The question is which of 8 crystals that contain yttrium reaches a band gap of 0.428 eV within 0.030 eV. Each candidate gets its own AM05 calculation in SIESTA. The crystal structures were relaxed beforehand with LDA, not with the method used here. I already have the mean atomic mass for all candidates, as follows.

| candidate | structure | mean atomic mass (u) |
|---|---|---|
| YSc2Ga2N5 | Imm2 | 39 |
| YSc2N3 | P-3m1 | 37 |
| Y2Sc4AlInN8 | Fmmm | 38 |
| YSc6AlN8 | Pm | 31 |
| YSc2Al2N5 | Imm2 | 30 |
| Y2Ni2SiTe | R3m | 75 |
| YSc2InN4 | Pmmm | 44 |
| YSc2In2N5 | Imm2 | 48 |

Among crystals that contain yttrium, a higher mean atomic mass has mostly gone with a larger band gap in earlier results, so I let that guide which candidate to try.

I start with YSc2InN4, which gives 0.557 eV. The result is too high. Next is Y2Sc4AlInN8, whose mean atomic mass is lower at 38 u, and it gives 0.457 eV. So this is the one, found after two runs.